LaYAl2O6 (I-42m): search over strain along [100] under uniaxial stress for a target effective hole mass

The question was at which strain along [100] under uniaxial stress the effective hole mass of LaYAl2O6 (I-42m) came to 0.952 mₑ, within 0.002 mₑ. This was answered by PBEsol calculations in Quantum ESPRESSO. Settings available for the runs: -3.6, -2.4, -1.2 and 0 %. Nothing in between could be run.

The series began at −2.4 %, with a result of 0.957 mₑ. Since the value was too high and one run gave no direction, the next run was placed at 0 %. Result: 1.058 mₑ. The change went away from the target. Reversed to −3.6 %, which gave 0.952 mₑ. That met the target within the tolerance. The search was closed after three runs.